The target is an effective hole mass of 0.98 mₑ for MgH2 (rutile), to within 0.01 mₑ. Runs with PBE in ABINIT 10.8.3 at different values of the pressure are used to locate it. The calculations are restricted to the following settings: 0, 4, 8 and 16 GPa.

We begin at 16 GPa, which yields 0.91 mₑ. The starting setting was at one end of the range, and the value it produced is too low. This leaves only settings on one side to try. We therefore continue with 8 GPa, which yields 0.96 mₑ.

From a straight line through the latest two values, the target falls at roughly 4.8 GPa. Running the nearest setting, 4 GPa, gives 0.98 mₑ. The result is close enough to the target of 0.98 mₑ, and the search stops after three runs.